### Finding the thickness of a film with (010) faces that gives TiAl (C2/m) the wanted mean nearest-neighbour distance

The question is at which thickness of a film with (010) faces the mean nearest-neighbour distance of TiAl (C2/m) reaches 2.684 Å, within 0.003 Å. I answered it with r2SCAN calculations in the unnamed code. Only 4.4, 7.3, 10.2 and 13.2 Å are available as settings for the runs, so intermediate values can't be checked directly.

Starting at 10.2 Å, the result is 2.696 Å. Too high. With only one point it isn't clear which way to move, so I tried 13.2 Å next and got 2.707 Å. Since the step went the wrong way, I tried 7.3 Å on the other side instead, which gives 2.685 Å. Good enough, as it's inside the tolerance, and the search ends there.

The table below gathers every run from the steps above, in chronological order.

```
thickness (Å)  mean nearest-neighbour distance (Å)
10.2                                         2.696
13.2                                         2.707
7.3                                          2.685
```